The goal is a mean nearest-neighbour distance of 2.310 Å for W2MoS9 (Cmmm), within 0.002 Å. The setting varied is the pressure. Calculations use PBEsol in GPAW. The available settings are limited to 0, 0.5, 1 and 2 GPa.

The first run is at 0 GPa. It gives 2.320 Å. The current value is too high. It is known that pressure usually brings the atoms closer together. The search therefore moves to 0.5 GPa, which gives 2.317 Å. A linear estimate from the last two runs puts the target near 1.67 GPa. The closest setting that can be used is 2 GPa. It gives 2.305 Å. Fitting a straight line to the last two runs gives an estimate of 1.38 GPa. The run is made at 1 GPa, the nearest available setting. The result is 2.313 Å. The results for the neighbouring settings 1 GPa and 2 GPa enclose the target of 2.310 Å. Both lie outside the tolerance. The workflow reports 1 GPa as the closest, with 2.313 Å. A straight line through the two results crosses the target at about 1.38 GPa.